Here we search for the pressure that gives InTe (rock salt) a Fermi velocity of 9.850 ×10⁵ m/s, within 0.050 ×10⁵ m/s, using PBEsol in FLEUR. The structures themselves were relaxed with PBE, not with the method used for the values. Only the settings 0, 1, 2, 3 and 4 GPa are available for runs.

Start with 0 GPa: the result is 9.301 ×10⁵ m/s. The first result, taken at an end of the range, was too low. That leaves settings on one side only, so we go on with 1 GPa, which yields 9.607 ×10⁵ m/s. A straight line through the last two runs reaches the target at about 1.8 GPa. The nearest available setting is 2 GPa, which gives 9.882 ×10⁵ m/s. This is within the tolerance, so the search stops here.